Looking through point defects in crystals that contain aluminium for a target maximum gap near the Fermi level

Among 13 point defects in crystals that contain aluminium, one with a maximum gap near the Fermi level of 0.88 eV, within 0.09 eV, is wanted. The calculations are done with PBE in the unnamed plane-wave code, candidate by candidate.

For each candidate we already have the distance to the site's neighbours from previous calculations:

```
candidate     crystal structure                                                                defect  mean distance to neighbours (Å)
ScAlInN3                     Cc                                            Sn-doped, cell of 36 atoms                           2.0852
AlInP2                    I-4m2                                            Zn-doped, cell of 32 atoms                           2.4275
Al2GaInO6                    R3                                                                25% Si                           1.8505
Al2HgS4                   P-42m                                                              12.5% Cl                           2.6972
TaAlN2O                      Cc                                            Ti-doped, cell of 30 atoms                           1.9004
AlGaO3                      R-3                                                              7.14% Zn                           2.0633
Be2Al3GaO8                   Pm                                            Ge-doped, cell of 42 atoms                           1.8928
ScAlGa4N6                    Cm                                             P-doped, cell of 36 atoms                           2.3100
ScAlGa2In2N6                 Cm                                             O-doped, cell of 36 atoms                           2.1693
ScAlMgO4                    R3m                                            Pb-doped, cell of 28 atoms                           2.2008
InAlN2                     P3m1  Si-doped, +1.5% biaxial strain in the (0001) plane, cell of 36 atoms                           1.8029
Al5As3P2                    R3m                                            Sn-doped, cell of 30 atoms                           2.6208
AlGa2InO6                    Cm                                            Si-doped, cell of 30 atoms                           1.6651
```

The choice of candidate is guided by earlier results for point defects in crystals that contain aluminium, in which a larger distance to the site's neighbours mostly came with a smaller maximum gap near the Fermi level. A first calculation for Si-doped AlGa2InO6 gives 2.04 eV. The value lies above the target. We therefore choose a crystal with a larger distance to the site's neighbours, namely Sn-doped ScAlInN3 (2.0852 Å), which gives 2.02 eV. Since the result is above the target, we look for a larger distance to the site's neighbours. Zn-doped AlInP2, at 2.4275 Å, gives 1.26 eV. The linear estimate from the last two results is a distance to the site's neighbours of about 2.5987 Å. The closest remaining candidate is Sn-doped Al5As3P2, with 2.6208 Å, and it yields 0.60 eV. After four runs, the search ends without a match. From the results so far and the rule that guided the search, the crystal we are looking for should have a distance to the site's neighbours between 2.4275 Å and 2.6208 Å. However, none of the untried candidates falls in that range. The closest result was that of Sn-doped Al5As3P2, at 0.60 eV.